Searching crystals that contain cadmium for a wanted mean nearest-neighbour distance

Which of these 14 crystals that contain cadmium has a mean nearest-neighbour distance of 2.459 Å, within 0.040 Å? The mean nearest-neighbour distance is calculated with PBEsol in VASP 6.6.1, one candidate at a time. The table below gives the known mean atomic mass of each candidate.

| candidate | structure | mean atomic mass (u) |
|---|---|---|
| CaCdAsBr | P-6m2 | 77 |
| KCdP | P4/nmm | 61 |
| CdAs2O6 | P-31m | 40 |
| HgCdSe2 | P4/mmm | 118 |
| MgCd3 | R-3m | 90 |
| ScInCd2O5 | P6_3/mmc | 52 |
| Mn3Cd2O5 | I4/mmm | 47 |
| CaZnCd2F8 | Immm | 40 |
| Zn2Cd3Te2S3 | Cm | 82 |
| CdCu2SnSe4 | Ama2 | 84 |
| Cd2HgSeS2 | Imm2 | 95 |
| Cd6Te2SeS3 | P3m1 | 92 |
| CdN4 | C2/m | 34 |
| MgCd4HgSe3S3 | Cm | 84 |

In earlier results for crystals that contain cadmium, the ones with a higher mean atomic mass have mostly had a larger mean nearest-neighbour distance too. We use this to pick the next candidate.

A first calculation for Cd6Te2SeS3 gives a mean nearest-neighbour distance of 2.590 Å. The result is above the target, so the next candidate should have a lower mean atomic mass. CdCu2SnSe4, with 84 u, comes out at 2.434 Å. That fits, so the search stops with this crystal.